**Selecting from crystals of space group Pmm2 by formation energy**

One candidate at a time, the formation energy of 9 crystals of space group Pmm2 is calculated with r2SCAN in the unnamed plane-wave code until one lies within 0.100 eV/atom of -2.561 eV/atom.

Earlier calculations give the mean nearest-neighbour distance of each candidate, as listed below.

| candidate | mean nearest-neighbour distance (Å) |
|---|---|
| MgZn5Se6 | 2.46 |
| Al3GaAsP3 | 2.38 |
| MgZn2Se3 | 2.48 |
| Hf3SiGe2Sn2O16 | 1.92 |
| AgPtW2 | 2.73 |
| TaNb3N4 | 2.22 |
| BaZr2PbO6 | 2.19 |
| Ni3Ag3Sn2 | 2.65 |
| PtRuW2 | 2.73 |

In earlier results for crystals of space group Pmm2, the formation energy is mostly higher where the mean nearest-neighbour distance is larger. This is used to choose the next candidate.

Starting with Al3GaAsP3, the calculation gives -0.656 eV/atom.

Since the result is above the target, the next candidate has a smaller mean nearest-neighbour distance. The choice is Hf3SiGe2Sn2O16 (1.92 Å), which gives -2.572 eV/atom.

Its value matches the target of -2.561 eV/atom within the tolerance, so the search ends here.